We want to find the biaxial strain in its plane at which BiSb3Se6 (single layer) has a film height of 6.818 Å, to within 0.009 Å. The calculations use SevenNet-0 in SevenNet 0.13.0. Calculations can be done at 0, +0.75, +1.5 and +2.25 % and at no other settings.

A first run at 0 % comes out at 6.941 Å. We started at the edge of the range and landed too high. From here the search can only go one way, so we try +1.5 %. This gives 6.819 Å. This lands close enough to 6.818 Å, and we stop.